The aim was a lattice parameter b of 5.001 Å for ZrHf2O6 (Immm), with a tolerance of 0.003 Å, reached by varying the pressure. All runs were done in VASP at the r2SCAN level. Runs were available for 0, 3, 6 and 9 GPa, and only for these.

Starting at 6 GPa, the calculation returned 5.018 Å. The value so far was too high. Because pressure usually shortens the lattice parameters, the next run used 9 GPa, which gave 5.001 Å. This result, 5.001 Å at 9 GPa, met the target, and the search stopped after two runs.